My question here is simple: what biaxial strain in the (001) plane brings the volume per atom of SrCoO3 (cubic perovskite) to 10.860 Å³, give or take 0.010 Å³? To find out, I ran PBEsol calculations in GPAW. The settings available to me were limited to -1, -0.5, 0, +0.5 and +1 %.

My first run, at 0 %, gives 10.811 Å³. So far the value was too low. It is well established that stretching a crystal usually gives it more volume, so the next setting to try was +1 %, and it gave 10.920 Å³. The linear estimate from the last two runs is about +0.45 %. The nearest setting I can use is +0.5 %, which gives 10.864 Å³. That meets the target: at +0.5 %, the value is 10.864 Å³, after three runs in total.